# Searching crystals of space group C2/m for a target maximum zone-centre phonon frequency without LO shift

Which of 9 crystals of space group C2/m has a maximum zone-centre phonon frequency without LO shift of 539.1 cm⁻¹, within 10.0 cm⁻¹? You calculate the maximum zone-centre phonon frequency without LO shift for one candidate at a time with MACE-MPA-0 in MACE. Previous calculations supply the volume per atom of all candidates, listed below.

| candidate | volume per atom (Å³) |
|---|---|
| NaAuO2 | 14.3 |
| ZrWSn2S8 | 23.3 |
| Cr2GaAuO4 | 12.7 |
| NaLiTi2O4 | 10.3 |
| Ta5Cr2WN8 | 10.2 |
| AlGa2Cu3O6 | 11.1 |
| YGaInN3 | 12.7 |
| CoNi2Pd | 12.2 |
| Ni3Cu2Sn2 | 16.2 |

Past results for crystals of space group C2/m guide the search. In these crystals a larger volume per atom mostly means a lower maximum zone-centre phonon frequency without LO shift. The first candidate is Ni3Cu2Sn2, and its maximum zone-centre phonon frequency without LO shift comes out as 231.6 cm⁻¹. The value is too low. Next is Ta5Cr2WN8, whose volume per atom of 10.2 Å³ is smaller, and the result is 591.6 cm⁻¹. A straight line through the two latest results reaches the target at a volume per atom of about 11.1 Å³. The best match left is AlGa2Cu3O6 (11.1 Å³), and it yields 651.9 cm⁻¹. The result for AlGa2Cu3O6 moves away from the target, against the rule of thumb, so the volume per atom is not all that counts. The search continues. To bring the value down, you take NaAuO2, with a larger volume per atom (14.3 Å³), and obtain 538.5 cm⁻¹. The value is close enough to 539.1 cm⁻¹, so this crystal is the answer.